Calculations with PBEsol in VASP 6.6.1 are used to find the thickness of a film with (110) faces at which the minimum direct gap of Sc4AlN5 (I4/m) is 1.57 eV, within 0.05 eV. Runs can be performed at 4.9, 9.8, 14.7 and 19.6 Å and at no other settings.

The first run, at 19.6 Å, gives 0.47 eV.
The search began at an extreme of the available settings. The value obtained there was too low, which leaves only settings on one side. Of these, 14.7 Å is taken next and gives 0.58 eV.
Since the last step moved towards the target without reaching it, the setting is advanced further, to 9.8 Å, where the value is 0.88 eV.
The change was in the right direction but insufficient, so the next run is made further on, at 4.9 Å. It yields 1.54 eV.
This value meets the target of 1.57 eV within the tolerance, and no further run is needed.

All runs discussed in this section are summarised in the table below, in the order of execution.

```
thickness (Å)  minimum direct gap (eV)
19.6                              0.47
14.7                              0.58
9.8                               0.88
4.9                               1.54
```